# Tuning the band gap of Al3InN4 (P3m1) by varying the pressure

At what pressure does the band gap of Al3InN4 (P3m1) reach 1.48 eV, to within 0.01 eV? We answer this with calculations using PBEsol in the unnamed plane-wave code. Calculations are possible at 0, 2, 4, 6 and 8 GPa, but not at any setting in between.

Starting at 0 GPa, we obtain 1.40 eV. At the extreme setting the value is too low. With no setting further out to try, the search has to continue on the opposite side, and 2 GPa is the next candidate. Its result is 1.42 eV. From a straight line through the two most recent points, the target lies near 8.0 GPa. At 8 GPa, the nearest available setting, the result is 1.48 eV. This result is close enough to the target, so no further runs are needed.